Target: a volume per atom of 10.61 Å³ for Al5GaN6 (P31m), within 0.01 Å³. To get there, the strain along [0001] under uniaxial stress is changed and each run is calculated in UPET with PET-OMat-S. The available settings are -4.5, -3, -1.5 and 0 %, and no others can be run.

At 0 % the result is 10.81 Å³.

So far the value is too high. Known from physics: stretching a crystal usually gives it more volume. Next run uses -3 % and gives 10.62 Å³.

Close enough to 10.61 Å³. Stopped after two runs.